The aim of this search is the strain along [0001] under uniaxial stress that brings the minimum optical phonon frequency of Mg2ZnO3 (P-3m1) to 150.0 cm⁻¹ within 0.6 cm⁻¹. All runs use rigid-ion Morse in LAMMPS. Runs are possible only at -1, 0, +1 and +2 %, so the answer has to come from these settings.

My first calculation was at 0 %. The result is 157.4 cm⁻¹. That is too high, but from one run I cannot yet say which way the setting should change. A second run at +2 % gives 149.9 cm⁻¹. This result lies within the tolerance, and I ended the search at this point. From interpolation between the runs, I put the exact point for 150.0 cm⁻¹ at about +1.97 %.